For Nb3Sb (Pm-3n), the share of Nb replaced by Ta that brings the volume per atom to 19.122 Å³ within 0.020 Å³ was sought through calculations with LAK in VASP 6.6.1. The settings available for the runs are limited to 0, 33.3, 66.7, 83.3 and 100 %.

A first run was made at 33.3 % and gave 19.266 Å³. As the value was too high and the direction of change was not yet known, a second run was made at 83.3 %. It gave 19.059 Å³. A straight line through the last two runs reaches the target at about 68 %. The nearest available setting, 66.7 %, gave 19.125 Å³. With this, the target was reached to within the tolerance after three runs in total.